The aim is a density of 5.45 g/cm³ for Ge3Sn (P3m1), within 0.01 g/cm³, by changing the biaxial strain in the (0001) plane. Each setting was calculated with PBEsol+SOC, using VASP. One thing to be aware of is that the setting cannot be varied freely. Runs are possible at -0.8, 0, +0.8 and +1.6 % and at no other values.

I started at +0.8 %, which gives 5.32 g/cm³.

The current result is too low, and stretching a crystal usually lowers its density. Putting those two together, the next setting to try was -0.8 %. It gave 5.46 g/cm³.

Since this is within the tolerance, the search is finished, with two runs in total.

To hit 5.45 g/cm³ exactly, interpolation between the runs suggests a setting near -0.686 %.